## Setting the pressure to obtain a target maximum zone-centre phonon frequency without LO shift for CaCuO2 (P4/mmm)

In this exercise we ask at which pressure the maximum zone-centre phonon frequency without LO shift of CaCuO2 (P4/mmm) reaches 621 cm⁻¹, within 6 cm⁻¹. We answer the question with PET-OMAD-S calculations in UPET 0.3.1. For this task, the runs have been set up at 0, 5, 10 and 20 GPa and at no other settings.

We begin with a run at 0 GPa, which gives 587 cm⁻¹. Run one took an extreme setting and fell short. Settings on one side are all that is left. Trying 10 GPa gives 650 cm⁻¹. A linear estimate from the last two runs puts the target at roughly 5.4 GPa. The nearest setting available is 5 GPa, which gives 622 cm⁻¹. The result is within the accepted tolerance, so we can stop.